**Screening crystals that contain oxygen by minimum direct gap**

Which of 9 crystals that contain oxygen comes to a minimum direct gap of 2.458 eV, give or take 0.100 eV? To find out, OFR2 calculations in VASP are run for one candidate at a time. Before these calculations, each structure was relaxed with r2SCAN. The mean atomic mass of every candidate is already known and is listed below.

```
candidate         mean atomic mass (u)
MgZn2O3 (P3m1)                    33.8
NbGaO4 (C2/m)                     37.8
Ge4PbO9 (C2)                      45.8
GaSbO4 (C2/m)                     42.6
Ca2LaTaO6 (C2/m)                  49.6
RbReO4 (I4_1/a)                   55.9
VGaO4 (C2/m)                      30.8
ZnGa2O4 (spinel)                  38.4
TaGaO4 (C2/m)                     52.4
```

Among crystals that contain oxygen, a higher mean atomic mass has generally gone together with a larger minimum direct gap in earlier results, which helps to decide which candidate to try. First to be calculated is TaGaO4, which comes out at 4.449 eV. Since the result lies above the target, the next candidate should have a lower mean atomic mass. The crystal ZnGa2O4, with 38.4 u, gives 2.771 eV. That is too high, so a crystal with a lower mean atomic mass is chosen next: NbGaO4, whose mean atomic mass is 37.8 u. It gives 3.884 eV. The rule of thumb fails for NbGaO4, whose result lies further from the target than before. Evidently the mean atomic mass is not the only factor, and the search proceeds. Since the result lies above the target, the next candidate should have a lower mean atomic mass. The crystal VGaO4, with 30.8 u, gives 2.398 eV. The result lies within the allowed deviation from the target, and this crystal ends the search.